Search over pressure for a target lattice parameter a of Ta2NbVO10 (Pm)

To find the pressure giving Ta2NbVO10 (Pm) a lattice parameter a of 3.9246 Å (tolerance 0.0030 Å), a series of MACE-MPA-0 calculations was run in MACE 0.3.16. Calculations are available only at the following settings: 0, 1.5, 3 and 4.5 GPa.

Run 1 at 0 GPa gives 3.9467 Å. So far the value is too high. It is known that pressure usually shortens the lattice parameters. The next setting is therefore 3 GPa, which gives 3.9091 Å. A straight line through the last two points meets the target at about 1.8 GPa, so the next run is at 1.5 GPa, the nearest available setting. It gives 3.9260 Å. The result is within the tolerance, so no further runs are needed. Total: three runs.